At which biaxial strain in the (0001) plane does the mean nearest-neighbour distance of Ge7C (P3m1) reach 2.2870 Å, within 0.0020 Å? Calculations with r2SCAN in VASP answer this. Values are available at -1.6, -0.8, 0, +0.8 and +1.6 %. Other settings have no entries.

The first run, at 0 %, gives 2.2824 Å.
The last value was too low. It is known that stretching a crystal usually moves its atoms apart. The next run therefore uses +0.8 %, and the result is 2.2917 Å.
No available setting works. 0 % gives a result on one side of 2.2870 Å and +0.8 % on the other. They are neighbours. Both miss the tolerance. The nearest result is 2.2824 Å, from 0 %. Interpolating between the two gives about +0.40 %.